# Searching films that contain gallium for a target work function

Which of 8 films that contain gallium has a work function of 4.059 eV, within 0.020 eV? The work function is calculated for one candidate at a time. The calculations use PBEsol in the unnamed plane-wave code.

The table below shows the mean nearest-neighbour distance for each candidate. These values come from earlier calculations.

| candidate | crystal structure | film | mean nearest-neighbour distance (Å) |
|---|---|---|---|
| Ga2Pd4SbAs(100) | – | 7 Å, As at the surface | 2.4824 |
| MgGa5Pt6(110) | – | 10 Å, Mg at the surface | 2.5191 |
| GaIn3Te4(010) | P-1 | 13.9 Å | 2.9661 |
| Ga3Sb2N(100) | I-4m2 | 3.9 Å | 2.2471 |
| Ga4Ni3(001) | C2/m | 9.1 Å | 2.3720 |
| Li2Zn5Ga5Cu3Ir5(100) | – | 10 Å, Li at the surface | 2.5724 |
| ZnGaCuIr(100) | I-4m2 | 5.7 Å | 2.5515 |
| GaNi7P2(100) | I4/mmm | 7.2 Å | 2.2309 |

Earlier results cover films that contain gallium. In them, the work function is mostly smaller where the mean nearest-neighbour distance is larger. This helps decide which candidate to try.

1. The search begins with Ga4Ni3(001). The work function is 4.514 eV.
2. Too high. The next candidate needs a larger mean nearest-neighbour distance. That is Li2Zn5Ga5Cu3Ir5(100), at 2.5724 Å. Its result is 4.195 eV.
3. That is too high. So the next crystal should have a larger mean nearest-neighbour distance. The choice is GaIn3Te4(010), with a mean nearest-neighbour distance of 2.9661 Å. It gives 4.067 eV.

This crystal meets the target of 4.059 eV. The search is complete.